Search of crystals that contain cadmium for a target effective electron mass

Objective: identify which of 12 crystals that contain cadmium has an effective electron mass of 0.13 mₑ, within 0.01 mₑ. The effective electron mass is calculated with PBEsol in CP2K, one candidate at a time. Known band gaps of the candidates, from earlier calculations, are as follows.

```
candidate                   band gap (eV)
CdCuAgSiS4 (I-4)                     0.75
RbCdF3 (cubic perovskite)            2.94
RbCdBr3 (cubic perovskite)           0.59
KCdF3 (cubic perovskite)             2.86
Cd2Pb2TeSe2S (Pc)                    0.30
CsCdBr2Cl (P4/mmm)                   0.84
ZnCdSe2 (P-4m2)                      0.61
MnCdAu2Cl6 (R3)                      1.19
Cd4SiSnO8 (F-43m)                    0.41
CdS (wurtzite)                       1.04
CsCdF3 (cubic perovskite)            3.10
MnCdCu2Cl6 (R3)                      1.55
```

The choice of candidate follows a trend seen in earlier results for crystals that contain cadmium. There, a larger band gap mostly comes with a larger effective electron mass.

Candidate 1: CsCdBr2Cl. Result: 0.17 mₑ.

The result is above the target, so the next candidate has a smaller band gap: RbCdBr3, at 0.59 eV. It gives 0.13 mₑ.

This crystal is the one sought. The search is complete.